### Finding the biaxial strain in its plane that gives MgCdCl4 (single layer) a target minimum direct gap

Which biaxial strain in its plane brings the minimum direct gap of MgCdCl4 (single layer) to 4.27 eV, give or take 0.01 eV? The answer comes from PBEsol calculations in Quantum ESPRESSO. At present, the runs are limited to -0.75, 0, +0.75 and +1.5 %.

The first run, at 0 %, gives 4.34 eV. Too high so far. A single point cannot tell which way the value moves, so another run is made at −0.75 %, giving 4.35 eV. Moving in this direction took the value further from the target, so the next run switches sides to +1.5 %. It gives 4.27 eV. Since this lies within the tolerance of the target, no further runs are needed.